Searching among crystals of space group C2 for a given effective hole mass

We look among 13 crystals of space group C2 for one with an effective hole mass of 0.34 mₑ, within 0.08 mₑ. The candidates are calculated one after the other with PBE, using the unnamed plane-wave code.

The following table shows the band gap of the candidates, as found in earlier calculations.

| candidate | band gap (eV) |
|---|---|
| SrCdAg4O4 | 0.5 |
| ZnHg2Se3 | 1.0 |
| ZrHf2Ti4SnO16 | 2.8 |
| Mg2Zn3CdO6 | 1.1 |
| Ga3In2P5 | 1.0 |
| YSc2Al2GaN6 | 1.2 |
| LuScSi2O7 | 4.6 |
| Al2AsP | 1.4 |
| Ti3Se2O4 | 1.4 |
| Y2Sc3AlN6 | 0.5 |
| GeSn3F8 | 3.4 |
| Sc4Se2SO3 | 0.8 |
| LuScTa2O8 | 3.9 |

Earlier results for crystals of space group C2 show that those with a larger band gap mostly have a larger effective hole mass. This guides the choice of the next candidate.

The first candidate is GeSn3F8, whose effective hole mass comes out as 1.45 mₑ.

Since the value exceeds the target, the next candidate should have a smaller band gap. This is Al2AsP, at 1.4 eV, which yields 0.29 mₑ.

This is the crystal that was sought, so the search stops after two runs.